## Matching a wanted density across crystals of space group R3c that contain oxygen

Which of 10 crystals of space group R3c that contain oxygen has a density of 6.7 g/cm³, within 0.1 g/cm³? We calculate the density for one candidate at a time, with rigid-ion Morse in LAMMPS 22 Jul 2025.

We already know the mean atomic mass for each candidate:

| candidate | mean atomic mass (u) |
|---|---|
| NiSnO3 | 45 |
| MgZrO3 | 33 |
| MgSiO3 | 20 |
| ZnSiO3 | 28 |
| ScAlO3 | 24 |
| CoSnO3 | 45 |
| ZnSnO3 | 46 |
| CrFeO3 | 31 |
| ZnGeO3 | 37 |
| ZrZnO3 | 41 |

For crystals of space group R3c that contain oxygen, earlier results link the two properties: when the mean atomic mass is higher, the density is mostly higher. We choose candidates with this in mind.

1. ZnGeO3 goes first. It gives 6.5 g/cm³.
2. The result lies below the target. The next candidate needs a higher mean atomic mass. We take ZrZnO3 (41 u) and get 5.9 g/cm³.
3. Against expectation, ZrZnO3 takes us further from the target. Other factors besides the mean atomic mass matter. We keep searching. We need a higher value, so we move to a higher mean atomic mass. ZnSnO3 has 46 u and gives 7.0 g/cm³.
4. This is too high. So we pick a crystal with a lower mean atomic mass: NiSnO3, with 45 u. It gives 6.8 g/cm³.

This is within the tolerance of the target, and the search stops after four runs.